At which strain along [100] under uniaxial stress the maximum zone-centre phonon frequency without LO shift of HfSiO4 (I4_1/amd) comes to 968.57 cm⁻¹, within 0.70 cm⁻¹, is settled here by calculations with PBE in the unnamed plane-wave code. Within this work, runs are possible at 0, +1.2, +2.4 and +3.6 % and at no other settings.

At 0 %, the first run yields 978.90 cm⁻¹. A value that is too high at an end of the range leaves just one direction to go. So the search moves to +2.4 %. This run gives 968.33 cm⁻¹. This is within the tolerance, so the search ends here. Interpolating between the runs gives about +2.35 % as the setting for exactly 968.57 cm⁻¹.